# Biaxial strain in the (001) plane needed for a chosen static permittivity in GaAl3N4 (Pm-3m)

We look for the biaxial strain in the (001) plane at which GaAl3N4 (Pm-3m) has a static permittivity of 25.69. A deviation of up to 0.50 is accepted. Each run is a PBEsol calculation with VASP. Only the settings 0, +0.75, +1.5 and +2.25 % are available for runs.

The search begins at +0.75 %, with a result of 24.61. This is too low. One run does not show which way to go, so we try +1.5 % next. It gives 26.97. No setting reaches the target of 25.69. The results for +0.75 % and +1.5 % lie on either side of it. Neither is within the tolerance. The closest is +0.75 %, with 24.61. A straight line between the two results reaches the target at about +1.09 %.